This search aimed to find the pressure that brings the band gap of MoSeS (Cm) to 0.72 eV, within 0.01 eV. All runs used r2SCAN+D3(BJ) in the unnamed plane-wave code. Structure relaxation had been done in advance, with PBE+D3(BJ). Runs were only possible at 0, 0.5, 1, 1.5 and 2 GPa.

The first run, at 0 GPa, gave 0.79 eV. After the first run at the end of the range gave too high a value, the only settings left were on one side of it. We ran 0.5 GPa next. The result was 0.76 eV. A straight line through the last two runs reached the target at about 1.17 GPa. The nearest available setting was 1 GPa, which gave 0.72 eV. With that, the target was met and the search was closed.